# ZrSnS4 (single layer): solving for the share of S replaced by Se at a wanted lattice parameter a

Calculations with PBEsol in VASP were used to find the share of S replaced by Se at which the lattice parameter a of ZrSnS4 (single layer) is 3.647 Å, within 0.006 Å. Only 0, 12.5, 62.5, 75 and 100 % can be run, and nothing in between.

First run, at 0 %: 3.629 Å. Too low at the extreme setting means the remaining settings are all on one side. The next run uses 12.5 % and returns 3.644 Å. This is on target: 3.644 Å at 12.5 %. Total: two runs.